In this exercise we look among 11 elemental crystals for one with a longitudinal speed of sound of 5.702 km/s, within 0.100 km/s. The longitudinal speed of sound is calculated for one candidate at a time with SCAN in VASP 6.6.1.

Before starting, we gather the mean nearest-neighbour distance of each candidate from earlier calculations in the following table.

| candidate | structure | mean nearest-neighbour distance (Å) |
|---|---|---|
| Ir | fcc | 2.678 |
| Sn | diamond | 2.839 |
| Ni | fcc | 2.445 |
| Mo | bcc | 2.726 |
| Cu | fcc | 2.516 |
| Al | fcc | 2.832 |
| Ti | fcc | 2.895 |
| Fe | bcc | 2.462 |
| Pd | fcc | 2.753 |
| Ta | bcc | 2.834 |
| Si | diamond | 2.349 |

Among elemental crystals, earlier results show that the longitudinal speed of sound is mostly lower when the mean nearest-neighbour distance is larger, which gives us a sensible order in which to test the candidates.

Our first choice is Pd. Its longitudinal speed of sound is 4.610 km/s. Because the value is below the target, we look for a smaller mean nearest-neighbour distance and take Ir (2.678 Å). Its result is 5.716 km/s. At 5.716 km/s, the result for Ir meets the target of 5.702 km/s, and the search is complete after two runs.